This search looked among 12 crystals that contain tin for one with a Debye temperature of 143 K, within 20 K. Candidates were calculated one after another using PBEsol in the unnamed code. The table below lists the mean nearest-neighbour distance of the candidates, taken from earlier calculations.

| candidate | structure | mean nearest-neighbour distance (Å) |
|---|---|---|
| Si3SnO8 | Immm | 1.8019 |
| Cs2SnF6 | Fm-3m | 2.2639 |
| La3SnO | Pm-3m | 2.7017 |
| CdSnAs2 | I-42d | 2.6262 |
| CsSnI3 | cubic perovskite | 3.3130 |
| TiSiGeSnO8 | Imm2 | 1.8557 |
| HfSiSn2O8 | Cmmm | 1.9160 |
| MgAgSn | half-Heusler | 2.7917 |
| NaGaSnS4 | I-4 | 2.3707 |
| Si2GeSnO8 | C2 | 1.6664 |
| GeSnPb2Se4 | P4/mmm | 2.9778 |
| RbSn2AsBr2 | P-6m2 | 3.1116 |

Candidates were chosen using a trend seen in earlier results for crystals that contain tin, where a larger mean nearest-neighbour distance mostly came with a lower Debye temperature.

The search started from TiSiGeSnO8, which gave 724 K. This was too high, so a crystal with a larger mean nearest-neighbour distance came next: RbSn2AsBr2, with a mean nearest-neighbour distance of 3.1116 Å. It gave 171 K. The straight line through the two latest results met the target at a mean nearest-neighbour distance of about 3.1752 Å, and CsSnI3, at 3.3130 Å, was the nearest candidate left. It gave 126 K. This was the crystal that had been looked for, and the search ended after three runs.